Looking among 13 crystals of space group R-3 for an effective hole mass of 1.1 mₑ within 0.1 mₑ. Effective hole mass is calculated for one candidate at a time, with PBE in CP2K 2026.2. Each candidate already has a calculated minimum direct gap, listed below.

| candidate | minimum direct gap (eV) |
|---|---|
| Na2TaSbO6 | 2.77 |
| SiSn3O8 | 0.69 |
| SrSnB2O6 | 4.03 |
| Y6MoO12 | 2.36 |
| La4Zr3O12 | 3.97 |
| LiBiO3 | 1.25 |
| SiPbB2O6 | 4.63 |
| HfAg2MoO6 | 1.02 |
| La2ScAlO6 | 4.58 |
| TaNbAg2O6 | 1.60 |
| K6InAuS4 | 0.92 |
| La2YGaO6 | 4.65 |
| TaAg2SbO6 | 1.53 |

For crystals of space group R-3, earlier results link a larger minimum direct gap mostly to a smaller effective hole mass, which guides the next choice. SiSn3O8 first: 2.8 mₑ. This is too high, so a crystal with a larger minimum direct gap is taken next: La4Zr3O12, whose minimum direct gap is 3.97 eV. It gives 1.1 mₑ. It is within tolerance, so this is the crystal sought.